# A crystal with the wanted band gap among films that contain gallium

Which of 14 films that contain gallium has a band gap of 1.8 eV, to within 0.1 eV? I answer it with r2SCAN in VASP, one candidate after another.

Here is the mean nearest-neighbour distance for each candidate, as known from earlier calculations.

```
candidate	crystal structure	film	mean nearest-neighbour distance (Å)
Sc2Ga3N5(110)	–	8 Å, Sc at the surface	2.0750
AlGa4Sb2As3(11-20)	R3m	6.2 Å	2.5051
YGa3(111)	Cu3Au type	12.2 Å	2.8930
AlGaInAs3(010)	Imm2	6.2 Å	2.4901
AlGaAsP(11-20)	P3m1	7.9 Å	2.3582
GaInSbP(11-20)	P3m1	6.3 Å	2.4940
Ga5P4N(100)	Imm2	3.7 Å	2.1125
Ga2AsN(100)	Pmn2_1	7.1 Å	2.0368
Al2GaInSb2P2(010)	Cm	8.3 Å	2.4487
YAl2GaN4(010)	C2/m	6.1 Å	1.9011
GaB2N3(100)	Imm2	8.2 Å	1.5865
Ga2InSb3(100)	I-4m2	6.6 Å	2.6975
Ga2O3(0001)	R-3c	11.2 Å	1.8870
Ga3In2As5(010)	Cm	4.1 Å	2.4390
```

I let earlier results for films that contain gallium guide the choice. In those, the band gap is mostly smaller where the mean nearest-neighbour distance is larger.

I start with Al2GaInSb2P2(010), which gives 1.2 eV.

Since the result lies below the target, I pick AlGaAsP(11-20), whose mean nearest-neighbour distance is smaller at 2.3582 Å. It gives 2.0 eV.

From the last two results, a straight line gives about 2.3808 Å for the mean nearest-neighbour distance. I take Ga3In2As5(010) (2.4390 Å), the nearest candidate left, and get 1.9 eV.

This lies within the tolerance, so the search ends with this crystal after three runs.